We have been determining, by calculation with PBEsol in the unnamed plane-wave code, which biaxial strain in the (10-10) plane gives MoP (WC type) a Drude plasma energy of 5.42 eV to within 0.01 eV. Our runs are restricted to 0, +1.5, +3 and +4.5 %, which means any answer must come from among these points.

A first run at 0 % yielded 5.57 eV. After the first run, made at an extreme of the range, came out too high, the direction of the search was fixed, and the following run at +3 % produced 5.42 eV. The result matches the target of 5.42 eV within the tolerance, and with two runs made the search was finished.